This section searches 11 crystals that contain zinc for one whose effective electron mass equals 0.166 mₑ, allowing a deviation of 0.020 mₑ. Each candidate is calculated separately in GPAW 26.7.0 with GLLB-SC. The calculations were performed on crystal structures that had first been relaxed with PBE. Previous calculations have established the minimum direct gap of each candidate. The table below presents these values.

| candidate | structure | minimum direct gap (eV) |
|---|---|---|
| Y2ZnSe4 | I-42m | 3.31 |
| Mg3Zn2O5 | C2/m | 4.84 |
| Zn4TeS3 | Cm | 1.59 |
| ZnS | wurtzite | 3.56 |
| Zn5Hg3S8 | P3m1 | 1.33 |
| Zn2Be2SeS3 | P3m1 | 3.37 |
| Zn3CdSe2S2 | P3m1 | 1.59 |
| ZnSO4 | F-43m | 7.63 |
| Zn4Te2SeS | Pm | 0.89 |
| Mg2Zn2SeS3 | P3m1 | 3.11 |
| ZnGeH6 | Imma | 2.44 |

The choice of candidates draws on earlier results for crystals that contain zinc, which indicate that a larger minimum direct gap mostly goes together with a larger effective electron mass. For Mg2Zn2SeS3, the first crystal considered, the effective electron mass comes out as 0.231 mₑ. This value is too high, so a crystal with a smaller minimum direct gap is considered next: ZnGeH6, whose minimum direct gap is 2.44 eV. It gives 0.344 mₑ. Against the expected tendency, ZnGeH6 takes the value further from the target. Evidently, the minimum direct gap does not determine the outcome on its own. To lower the result, a candidate with a smaller minimum direct gap is selected, namely Zn4Te2SeS (0.89 eV). It yields 0.123 mₑ. Linear estimation from the two latest results indicates a minimum direct gap of about 1.19 eV. Of those remaining, Zn5Hg3S8 (1.33 eV) is the nearest, and it gives 0.136 mₑ. To raise the result, a candidate with a larger minimum direct gap is selected, namely Zn4TeS3 (1.59 eV). It yields 0.178 mₑ. This crystal is therefore the one that was sought, and the search ends after five runs.